At which thickness of a film with (110) faces does the mean nearest-neighbour distance of Ca3BN3 (P4/mmm) reach 1.882 Å, within 0.001 Å? We answer this with PET-OMat-S calculations in UPET. The choice is restricted to the settings 5.1, 7.6, 10.1 and 12.6 Å, since runs are possible at these values only.

A first calculation at 10.1 Å yields 1.893 Å. Since the result is too high and the direction is not yet known, a second run at 7.6 Å is needed. It yields 1.892 Å. That moved toward the target without reaching it, so the next run goes further, to 5.1 Å, and gives 1.882 Å. Since this lies within the tolerance, no further runs are needed.